### Screening of crystals of three elements for a given effective electron mass

Among 12 crystals of three elements, one with an effective electron mass of 4.0 mₑ (tolerance 0.2 mₑ) is sought. Candidates are calculated one by one using rVV10 in the unnamed code. The candidates and their band gaps, as obtained in earlier calculations, are listed here.

```
candidate  structure  band gap (eV)
H27C17S          P-1           2.55
H11C16N3         P-1           1.70
In2SiS3          P-1           1.43
GePS3             Pc           2.13
ZrSn3S8        P-3m1           0.88
ScBN2           Pmma           0.49
WMo3S12           Pm           0.65
GeSnS4         P-3m1           0.41
Pt3SnS8        P-3m1           0.53
SiGeS4        I4_1/a           0.76
GeSnO2        Cmc2_1           1.51
ZnGeO2        P2_1/m           1.04
```

Among crystals of three elements, a larger band gap has mostly gone with a larger effective electron mass in earlier results, and the search uses this to choose the next candidate.

First candidate: SiGeS4. Calculated effective electron mass: 0.3 mₑ.

Since the result is below target, GePS3 is chosen for its larger band gap of 2.13 eV. It gives 0.7 mₑ.

Too low. Moving to a larger band gap, H27C17S (2.55 eV) is calculated and yields 4.1 mₑ.

The value agrees with 4.0 mₑ within tolerance, which identifies this crystal as the one being searched for.